# Finding the biaxial strain in the (001) plane that gives GaAlP2 (P-4m2) a chosen mean nearest-neighbour distance

We want the biaxial strain in the (001) plane that brings the mean nearest-neighbour distance of GaAlP2 (P-4m2) to 2.420 Å, to within 0.001 Å. Calculations with RPBE in GPAW are used to find it. Only the settings 0, +0.5, +1 and +1.5 % can be used for runs.

A first run at 0 % yields 2.407 Å. The current value is too low. Since stretching a crystal usually moves its atoms apart, the next setting has to lie on the side that corrects this, which is +0.5 %. It gives 2.412 Å. A linear estimate based on the last two runs points to about +1.30 %. At +1.5 %, the closest setting available, we obtain 2.421 Å. With that, the target is reached within the tolerance and the workflow stops.